Crystals that contain nitrogen: screening for a target band gap

This entry records a search among 12 crystals that contain nitrogen for one with a band gap of 2.436 eV, to within 0.100 eV. Candidates are calculated one after another using LDA in VASP 6.6.1. All calculations start from geometries relaxed with PBE. The mean atomic mass of each candidate, known beforehand, is given in the table below.

| candidate | mean atomic mass (u) |
|---|---|
| Zr3Si3N8 (R3) | 33.6 |
| Ga3InN4 (Pm) | 47.5 |
| Nb3CN2 (Pmmn) | 53.1 |
| ZrSi5N8 (Pm) | 24.6 |
| TiSiN2O (Cm) | 24.0 |
| Sc2GaInN4 (I-4m2) | 41.3 |
| Ta2Nb2WMoN6 (P-6) | 76.0 |
| TiMoN2 (P-3m1) | 43.0 |
| HfN (NiAs type) | 96.2 |
| ZrTiN2 (R-3m) | 41.8 |
| Si5GeN8 (Pm) | 23.2 |
| Hf3N4 (Fd-3m) | 84.5 |

In earlier work on crystals that contain nitrogen, crystals with a higher mean atomic mass have mostly shown a smaller band gap. The next candidate is chosen with this in mind. Starting with Ta2Nb2WMoN6, the result was 0.000 eV. The result falls short of the target. The next candidate is therefore Zr3Si3N8, whose mean atomic mass is lower at 33.6 u. Its result was 2.330 eV. Drawing a straight line through the previous two results pointed to a mean atomic mass of about 31.7 u. Among those left, ZrSi5N8 (24.6 u) was closest. Its result was 2.504 eV. This identifies the crystal in question, and no further candidates were examined.